### Locating a specified electron affinity among films that contain tin

For 9 films that contain tin, the electron affinity is calculated with PBE in VASP 6.6.1, candidate by candidate, until one reaches 5.858 eV within 0.080 eV. Values of the mean nearest-neighbour distance, known from earlier calculations, are available for every candidate:

| candidate | crystal structure | film | mean nearest-neighbour distance (Å) |
|---|---|---|---|
| SnO2(001) | rutile | 4.9 Å | 1.9911 |
| CsRbSnBr6(110) | F-43m | 15.7 Å | 2.8990 |
| SiSnSO3(100) | – | 9 Å, S at the surface | 1.8982 |
| GeSnSb2Te5(010) | Cm | 6.2 Å | 2.8115 |
| Cs2SnI6(111) | Fm-3m | 20.9 Å | 3.1895 |
| Sn2SbCl(11-20) | R-3m | 4.5 Å | 2.8277 |
| HfSnS4(110) | Imma | 7.8 Å | 2.4559 |
| TiSnO4(110) | I4_1md | 9.5 Å | 1.9184 |
| Mg2Sn2As3P(11-20) | – | 9 Å, P at the surface | 2.5521 |

The choice of candidate follows a trend from earlier results for films that contain tin: where the mean nearest-neighbour distance is larger, the electron affinity is mostly smaller.

1. For GeSnSb2Te5(010), the first candidate, the result is 3.744 eV.
2. Since the value is below the target, a crystal with a smaller mean nearest-neighbour distance is chosen next. This is SiSnSO3(100), at 1.8982 Å, and it gives 6.133 eV.
3. From the last two results, a linear estimate puts the target at about 2.0033 Å in mean nearest-neighbour distance. Among those left, SnO2(001) is nearest at 1.9911 Å, and its result is 5.807 eV.

The result is close enough to the target, and the search stops at this crystal.